Among 15 molybdenum-doped crystals that contain nitrogen, we want one with a change in volume per atom of -0.63 %, give or take 0.06 %. The calculations use r2SCAN in the unnamed code and treat one candidate per run.

The table below lists the distance to the site's neighbours of every candidate, as known from earlier calculations.

| candidate | crystal structure | defect | mean distance to neighbours (Å) |
|---|---|---|---|
| Zr3HfCN3 | Pmmm | Mo-doped, cell of 32 atoms | 2.335 |
| TaNb5N6 | Cm | Mo-doped, cell of 36 atoms | 2.189 |
| V2N3 | P-3m1 | Mo-doped, cell of 35 atoms | 2.069 |
| ZrHfTi2N4 | C2/m | Mo-doped, cell of 32 atoms | 2.239 |
| Mg2TaN3 | C2/m | Mo-doped, cell of 36 atoms | 2.111 |
| Hf2CN | C2/m | Mo-doped, cell of 32 atoms | 2.324 |
| Zr2Hf3N5 | R-3m | Mo-doped, cell of 30 atoms | 2.311 |
| HfTiCN | R3m | Mo-doped, cell of 28 atoms | 2.244 |
| Zr3HfTiN5 | R3m | Mo-doped, cell of 40 atoms | 2.281 |
| HfTi2CN2 | Imm2 | Mo-doped, cell of 30 atoms | 2.232 |
| Ta2NbN3 | P3 | Mo-doped, cell of 36 atoms | 2.023 |
| Zr5C3N2 | R-3m | Mo-doped, cell of 30 atoms | 2.301 |
| ZrTi2N3 | I4/mmm | Mo-doped, cell of 30 atoms | 2.251 |
| TaNb2N3 | Cm | Mo-doped, cell of 36 atoms | 2.223 |
| Ta2Nb3N5 | P-6m2 | Mo-doped, cell of 40 atoms | 2.209 |

The search is guided by a trend seen in earlier results for molybdenum-doped crystals that contain nitrogen. Those with a larger distance to the site's neighbours mostly have a smaller change in volume per atom.

The search begins with Mo-doped Zr3HfCN3, whose change in volume per atom is -0.81 %.

Since the value is too low, we pick Mo-doped Zr2Hf3N5, whose distance to the site's neighbours is smaller at 2.311 Å. The calculation gives -0.61 %.

This crystal therefore meets the target of -0.63 %, and the search is complete after two runs.